## The pressure that gives ZnH6C2 (P2_1/c) a chosen density

Here, HSE06+D3 calculations in VASP 6.6.1 locate the pressure that gives ZnH6C2 (P2_1/c) a density of 1.948 g/cm³ to within 0.020 g/cm³. Runs are possible at 0, 1, 2 and 3 GPa only.

The first run, at 2 GPa, gives 2.090 g/cm³.
The current value is too high. It is known that pressure raises the density. This points the search to 1 GPa, and the run there gives 1.962 g/cm³.
The value falls within the tolerance of the target, which ends the search.